# Search over biaxial strain in the (0001) plane for a prescribed volume per atom of Ba3CaNb2O9 (P6_3/mmc)

Using Quantum ESPRESSO with PBEsol, we determined which biaxial strain in the (0001) plane brings the volume per atom of Ba3CaNb2O9 (P6_3/mmc) to 14.972 Å³, allowing a deviation of 0.040 Å³. Runs are available at -2, -1, 0, +1 and +2 % and at no other settings.

At +1 %, the calculated value is 15.501 Å³. Because stretching a crystal usually gives it more volume, a result that is too high points towards -1 %. The calculation at that setting gives 15.150 Å³. From the last two runs, a linear estimate puts the target at approximately -2.0 %. At -2 %, the closest available setting, the value is 14.974 Å³. This meets the target within the tolerance, and the search is therefore complete.